# NiCuTeSe (R3m): mean nearest-neighbour distance against pressure

Which pressure brings the mean nearest-neighbour distance of NiCuTeSe (R3m) to 2.484 Å, within 0.004 Å? PBEsol calculations in VASP give the answer. We can run at 0, 4, 8 and 12 GPa only.

At 0 GPa, the first run gives 2.511 Å.
The value so far is too high. Since pressure usually brings the atoms closer together, the next run uses 8 GPa, which gives 2.461 Å.
Drawing a straight line through the last two results puts the target near 4.3 GPa. The closest available setting is 4 GPa, which gives 2.484 Å.
This meets the target of 2.484 Å within tolerance, and no further runs are needed.